The aim was to find the share of O replaced by N for which LuYSi2O7 (C2) has a maximum gap near the Fermi level of 3.509 eV, to a tolerance of 0.010 eV. Calculations were carried out with revPBE in SIESTA 5.4.2. The crystal structures used in these calculations had previously been relaxed with PBE. Runs are available at 0, 4.76, 7.14 and 14.29 % and at no other settings.

An initial calculation at 0 % returned 5.038 eV. An extreme setting was used for the first run, and its value exceeded the target. The remaining candidates therefore all lay to one side of it. Moving to 7.14 % gave 3.486 eV.

Since the target falls between the values obtained at 0 % and 7.14 %, we chose 4.76 %, which lies between them, and obtained 3.514 eV. The result is within the tolerance, and no further runs were needed. In total the search took three runs.